## What biaxial strain in the (001) plane brings the band gap of Mg3ZnO4 (Pm-3m) to a target value

Here the goal is a band gap of 3.804 eV for Mg3ZnO4 (Pm-3m), within 0.010 eV, and the setting to vary is biaxial strain in the (001) plane. All runs use HSE06@PBE in GPAW. All calculations start from structures already relaxed with PBE. Runs were only possible at -1.6, -0.8, 0, +0.8 and +1.6 %, so the answer is limited to those points.

At 0 %, the first calculation comes out at 3.991 eV. To see which way to go from a value that is too high, a second run at -1.6 % is needed. It gives 4.034 eV. Moving that way didn't help, so the run goes to +1.6 % instead. It gives 3.805 eV. Close enough: the result is within tolerance, and three runs were needed in total.